Selecting a crystal from crystals of space group P4mm by its mean nearest-neighbour distance

We search 9 crystals of space group P4mm for a crystal with a mean nearest-neighbour distance of 2.700 Å, accepting deviations up to 0.030 Å. Each candidate is calculated separately with PBEsol in Quantum ESPRESSO 7.5. The table below gives the known mean atomic mass of all candidates.

| candidate | mean atomic mass (u) |
|---|---|
| KNbO3 | 36.00 |
| TiGeO3 | 33.70 |
| Ti2CuAg | 66.79 |
| TaGaPb2N4 | 90.14 |
| Y2Zn2AuPt | 116.77 |
| NbCo2Mo | 76.68 |
| ZrSnO3 | 51.59 |
| HfPbO3 | 86.74 |
| TiAlPt2 | 116.25 |

Among crystals of space group P4mm, a higher mean atomic mass has in earlier results mostly gone together with a larger mean nearest-neighbour distance. The search uses this to decide which candidate to try. The first candidate is TaGaPb2N4, for which the mean nearest-neighbour distance comes out as 2.054 Å. This is too low, so the next candidate should have a higher mean atomic mass. We choose Y2Zn2AuPt, whose mean atomic mass is 116.77 u, and obtain 2.825 Å. The straight line through the last two results hits the target near 112.45 u in mean atomic mass. Of the crystals left, TiAlPt2 is nearest, with 116.25 u. It comes out at 2.578 Å. With the target set at 2.700 Å, the computed values and the rule behind the search indicate that the crystal sought should have a mean atomic mass somewhere between 116.25 u and 116.77 u. None of the untried candidates lies in that range, so the search ends after three runs. The result that came nearest was 2.578 Å, obtained for TiAlPt2.